The task is to find the biaxial strain in the (001) plane at which BaSrRu2O6 (Imm2) has a mean nearest-neighbour distance of 2.114 Å, within 0.001 Å, using PET-OMat-S in UPET 0.3.1. Calculations are available only at -3, -2, -1 and 0 %.

The first run, at 0 %, gives 2.130 Å. So far the result is too high, and stretching a crystal usually moves its atoms apart. The search therefore continues with -1 %, giving 2.122 Å. The last two runs, joined by a straight line, point to about -2.0 %. At -2 %, the nearest available setting, the value is 2.115 Å. This meets the target of 2.114 Å within the tolerance after three runs.